This record addresses the following question: which of 9 crystals of three elements has a density of states near the Fermi level of 0.533 states/eV per atom, within 0.007 states/eV per atom? The density of states near the Fermi level is calculated for one candidate at a time with PBE in CP2K 2026.2. All calculations start from structures previously relaxed with r2SCAN+rVV10. Listed below is the mean atomic mass of each candidate, which is known beforehand.

```
candidate  structure  mean atomic mass (u)
NbWSe4         P-6m2                  98.8
PtWSe4          P2/m                 115.8
PtWTe4          P2/m                 148.2
TaSnTe4         P2/m                 135.0
ZnGeSe2         P4mm                  74.0
PtWS4           P2/m                  84.5
ZrTaTe4         P2/m                 130.4
TaMoTe4         P2/m                 131.2
TaPtTe4         P2/m                 147.7
```

The choice of candidate is guided by earlier results for crystals of three elements: where the mean atomic mass is higher, the density of states near the Fermi level is mostly higher as well.

The first candidate is TaPtTe4, with a density of states near the Fermi level of 0.605 states/eV per atom. The value is above the target. Next comes a crystal with a lower mean atomic mass: TaMoTe4, at 131.2 u. Its result is 0.555 states/eV per atom. On a straight line through the last two points, the target corresponds to a mean atomic mass of approximately 123.9 u. The nearest remaining crystal, ZrTaTe4 (130.4 u), gives 0.529 states/eV per atom. This value lies within the tolerance, which identifies the crystal sought. The search stops after three runs.